We look for a crystal with a surface energy of 0.569 J/m², within 0.030 J/m², among 9 films that contain indium. Each candidate is calculated separately with MACE-MPA-0, using MACE 0.3.16. The mean nearest-neighbour distance of each candidate is already known from earlier calculations and is listed in the table below.

| candidate | crystal structure | film | mean nearest-neighbour distance (Å) |
|---|---|---|---|
| GaIn2Sb2As(010) | Cm | 6.7 Å | 2.60 |
| AlInO3(10-10) | P6_3/mmc | 5.6 Å | 1.91 |
| YAl2InN4(11-20) | P3m1 | 6.8 Å | 1.93 |
| InS(010) | Pnnm | 21.4 Å | 2.55 |
| AlInP2(010) | Cm | 8.0 Å | 2.40 |
| InAlN2(010) | Pmc2_1 | 17.3 Å | 1.96 |
| In2Ag(10-11) | P-3m1 | 13.4 Å | 2.87 |
| In2SbP(11-20) | R-3m | 7.9 Å | 2.76 |
| InAgO2(10-10) | R-3m | 4.7 Å | 2.10 |

Among films that contain indium, a larger mean nearest-neighbour distance has mostly gone together with a lower surface energy in earlier results, and the search uses this as a guide. We begin with In2SbP(11-20), for which the calculation gives 0.310 J/m². The value is below the target. The next candidate therefore has a smaller mean nearest-neighbour distance: InS(010), at 2.55 Å, gives 0.636 J/m². A straight line through the last two results puts the target at a mean nearest-neighbour distance of about 2.59 Å. Of the candidates left, GaIn2Sb2As(010) (2.60 Å) comes nearest, and it gave 0.416 J/m². The closest that any computed crystal came was 0.636 J/m², for InS(010). The earlier results and the search rule suggest that a crystal meeting the target of 0.569 J/m² would have a mean nearest-neighbour distance between 2.55 Å and 2.60 Å. As no untried candidate lies between these two values, the search ends at this point with no crystal found.